I ask which of 9 crystals that contain tin has an effective hole mass of 1.596 mₑ, within 0.050 mₑ, and calculate the effective hole mass for one candidate at a time with LDA in GPAW. The following table collects the band gaps of the candidates, taken from earlier calculations.

```json
[
  {"candidate": "Si3SnC4 (P-43m)", "band gap (eV)": 1.74},
  {"candidate": "Ti2SnPb3O9 (Cm)", "band gap (eV)": 2.14},
  {"candidate": "Hf2GeSnO8 (Pm)", "band gap (eV)": 2.81},
  {"candidate": "SiSnC2 (P-4m2)", "band gap (eV)": 1.11},
  {"candidate": "Si7SnC8 (F-43m)", "band gap (eV)": 1.40},
  {"candidate": "BaSnS2 (P2_1/c)", "band gap (eV)": 1.60},
  {"candidate": "HfNiSn (half-Heusler)", "band gap (eV)": 0.42},
  {"candidate": "HfSiGeSnO8 (P-1)", "band gap (eV)": 2.29},
  {"candidate": "HfSnO4 (Cmmm)", "band gap (eV)": 2.47}
]
```

In earlier results for crystals that contain tin, crystals with a larger band gap mostly had a larger effective hole mass. I rely on this when picking the next candidate.

I start with SiSnC2 and obtain 0.386 mₑ.

Too low. I therefore pick HfSiGeSnO8, whose band gap is larger at 2.29 eV, and obtain 1.489 mₑ.

Drawing a straight line through the two latest results, I expect the target at a band gap of roughly 2.40 eV. Among those left, HfSnO4, at 2.47 eV, is nearest, and I obtain 1.621 mₑ.

This crystal fits 1.596 mₑ, and it ends the search after three runs.